The strain along [0001] under uniaxial stress required for CuSn (NiAs type) to have a volume per atom of 17.957 Å³, within a tolerance of 0.007 Å³, is found through a series of LDA calculations in SIESTA. Calculations are available only at the settings -0.5, 0, +0.5 and +1 %.

The search begins at 0 %, where the result is 17.912 Å³.

Physical reasoning fixes the next step. The present value is too low, and stretching a crystal usually gives it more volume, so the search continues with +0.5 %, giving 17.958 Å³.

This value lies within the tolerance of the target, so the search stops here.

Between the calculated points, the exact target of 17.957 Å³ corresponds to roughly +0.489 %.